We ask at which biaxial strain in the (001) plane the effective hole mass of ZrHf2SiO8 (I-4m2) reaches 3.3 mₑ, within 0.1 mₑ, and answer this with calculations using vdW-DF-cx in VASP. The structures we use had previously been relaxed with a different method, PBEsol. Runs are available at -1.5, -0.75, 0, +0.75 and +1.5 % and at no other settings.

At 0 %, the first calculation yields 2.9 mₑ. The value lies below the target. One run alone does not reveal the direction, so we try +0.75 % next and obtain 3.3 mₑ. The value now falls within the tolerance, which ends the search after two runs.